This study seeks the biaxial strain in the (001) plane that brings the density of Fe2NiB3 (Cmcm) to 7.190 g/cm³, within 0.020 g/cm³, by means of PBE calculations with the unnamed code. In the present work, only the settings -4.5, -3, -1.5 and 0 % were accessible to calculation.

The search starts at -4.5 % and returns 7.392 g/cm³. The value obtained so far is too high. Since stretching a crystal usually lowers its density, the next run used -1.5 %, which gave 7.176 g/cm³. The value thus meets the target of 7.190 g/cm³ within the stated tolerance, and the search ends here after two runs. The interpolated setting for exactly 7.190 g/cm³ is approximately -1.69 %.